Using PBEsol in VASP 6.6.1, the minimum direct gap is calculated for one candidate after another, in order to find which of 11 crystals of four elements reaches 2.98 eV within 0.10 eV.

For each candidate, the mean nearest-neighbour distance has already been calculated. The values are as follows.

```
candidate,structure,mean nearest-neighbour distance (Å)
Cd4Te2SeS,Cm,2.6543
HfSi2SnO8,I-4,1.7370
Al2BAsN4,Pm,1.7553
MgScGaO4,Imma,2.0074
BaSrBi2O6,Cm,2.2361
GaInBi2O6,R3,2.0976
CsGeI2Br,Cm,2.9335
La2ZnSnO6,R-3,2.1199
Zn3HgSeS3,R3m,2.3735
Ba3MgSn4O12,Pmm2,2.1426
LuTaSi2O8,I-4m2,1.7138
```

The choice is guided by earlier results for crystals of four elements: where the mean nearest-neighbour distance is larger, the minimum direct gap mostly takes a smaller value.

For BaSrBi2O6, the first candidate, the calculation gives 0.97 eV. As the value falls short of the target, the next candidate should have a smaller mean nearest-neighbour distance. This is LuTaSi2O8, at 1.7138 Å, which gives 3.77 eV. A straight line through the last two results puts the target at a mean nearest-neighbour distance of about 1.8612 Å. Of the crystals left, Al2BAsN4 comes nearest, with 1.7553 Å. It gives 2.35 eV. To raise the result, the search moves to a smaller mean nearest-neighbour distance: HfSi2SnO8, with 1.7370 Å, gives 3.00 eV. As this agrees with the target value of 2.98 eV within the tolerance, this crystal is the one sought.